**Finding the share of C replaced by N that gives Al3InC3 (P-6m2) its wanted distance to the site's neighbours**

For Al3InC3 (P-6m2), we search for the share of C replaced by N that brings the distance to the site's neighbours to 2.0789 Å, within 0.0060 Å. Each run uses MACE-MPA-0 in MACE. Only the settings 0, 4.76, 8.33 and 16.67 % are available for a run, and the search stays within them.

Starting at 0 %, we find 2.0399 Å. The search starts at the end of the available range, but the value there is too low. As a result, every remaining candidate lies on one side, and 4.76 % comes next. It yields 2.0556 Å. From a straight line through the last two points, the target lies at about 11.8 %. The nearest setting, 8.33 %, gives 2.0656 Å. A linear estimate from the last two runs puts the target near 13.1 %. We run the nearest available setting, 16.67 %, and obtain 2.0936 Å. Neither 8.33 % nor 16.67 % reaches the target within the tolerance, although their results lie on either side of 2.0789 Å, and no setting exists between them. The search therefore reports 8.33 %, the closer of the two, with 2.0656 Å. Connecting the two results by a straight line gives about 12.3 % for the target.